## Which of the crystals of space group P-3m1 that contain sulfur meets a target maximum zone-centre phonon frequency without LO shift?

Which of 12 crystals of space group P-3m1 that contain sulfur has a maximum zone-centre phonon frequency without LO shift of 197 cm⁻¹, within 6 cm⁻¹? To answer this, the maximum zone-centre phonon frequency without LO shift is calculated candidate by candidate at the PBEsol level using GPAW. For each candidate, the volume per atom is already available from earlier calculations and is reported below.

| candidate | volume per atom (Å³) |
|---|---|
| Sn2PbSe2S | 25.885 |
| CdAg2S2 | 19.120 |
| ZnPb2Te2S | 26.851 |
| BaAg2S2 | 23.011 |
| Cd2SnS3 | 20.903 |
| LiSbS2 | 20.074 |
| Pb3SeS2 | 26.457 |
| Sn3SeS2 | 24.433 |
| Pb6SeS5 | 26.017 |
| Na3LiS4 | 20.200 |
| Ge3SeS2 | 19.760 |
| Mg2SnS3 | 19.614 |

For crystals of space group P-3m1 that contain sulfur, earlier data suggest that the maximum zone-centre phonon frequency without LO shift is mostly lower where the volume per atom is larger, which is used to direct the search.

CdAg2S2 is calculated first and gives 252 cm⁻¹. With the value too high, a larger volume per atom is sought, and Cd2SnS3 (20.903 Å³) is selected. It returns 252 cm⁻¹. As this exceeds the target, a crystal with a larger volume per atom is chosen next: BaAg2S2, with 23.011 Å³, which gives 258 cm⁻¹. For BaAg2S2, the value departed from the target rather than approaching it, which shows that the volume per atom is not the sole factor. Further candidates are considered. Since the result lies above the target, the next candidate should have a larger volume per atom. The choice is Sn2PbSe2S (25.885 Å³), giving 197 cm⁻¹. The target is reproduced within the tolerance, and this crystal is accordingly selected.